## Screening crystals that contain cadmium by mean nearest-neighbour distance

The question here is which of 11 crystals that contain cadmium has a mean nearest-neighbour distance of 2.70 Å, within 0.02 Å. The mean nearest-neighbour distance is calculated one candidate at a time with HSE06 in the unnamed code.

The mean atomic mass of each candidate is already known and is listed in the table below.

| candidate | mean atomic mass (u) |
|---|---|
| SrCd2O3 (Cmmm) | 60 |
| CdAg2GeSe2S2 (Fmm2) | 78 |
| Cd2SeS (I-42d) | 84 |
| MgCd3Se4 (P-43m) | 85 |
| Cd2Pt (antifluorite) | 140 |
| CdGeN2 (Pna2_1) | 53 |
| CdAg2SnTe3S (Cc) | 108 |
| Mg2CdSe3 (Cc) | 66 |
| ZnGa2CdCu2S6 (P1) | 53 |
| Mg2CdS3 (Cc) | 43 |
| MgCdS2 (P-3m1) | 50 |

Earlier results for crystals that contain cadmium show that those with a higher mean atomic mass mostly also have a larger mean nearest-neighbour distance. This was used to guide the choice of candidates.

The first calculation is for ZnGa2CdCu2S6 and gives 2.30 Å.

The result lies below the target, so CdAg2SnTe3S is tried next, as its mean atomic mass is higher (108 u). It gives 2.62 Å.

The value is too low. The next choice is therefore Cd2Pt, which has a higher mean atomic mass of 140 u, and its result is 2.78 Å.

Since no untried candidate has a mean atomic mass between 108 u and 140 u, which is where the results and the search rule place the wanted crystal, the search ends without a result. Cd2Pt came closest, with 2.78 Å.